This search looks for the biaxial strain in the (001) plane at which the density of PtSb2 (Pa-3) equals 9.968 g/cm³, with a tolerance of 0.020 g/cm³. The calculations are done with PET-OMat-S in UPET. Results can be obtained at 0, +1, +2 and +3 %, but not at intermediate settings.

The first run, at 0 %, gives 10.373 g/cm³.

It is established that stretching a crystal usually lowers its density. With the value so far too high, the search continues at +1 %. The result is 10.238 g/cm³.

A straight line through the last two runs reaches the target at about +3.0 %. The nearest available setting is +3 %, which gives 9.977 g/cm³.

The target was 9.968 g/cm³. This result is within the tolerance, so no further run is needed.